Suppose we want the mean nearest-neighbour distance of In2AsN (P3m1) to be 2.285 Å, give or take 0.001 Å. What biaxial strain in the (0001) plane is needed? Calculations with PBEsol, using Quantum ESPRESSO 7.5, will tell us. You cannot pick any setting you like, though. A run can be carried out at -1, -0.5, 0, +0.5 and +1 % only.

At 0 %, the first run comes out at 2.292 Å.

At the moment the value is too high. It helps to recall that stretching a crystal usually moves its atoms apart. Following this, we choose -1 %, and the result is 2.286 Å. This is within the tolerance, so the search ends here.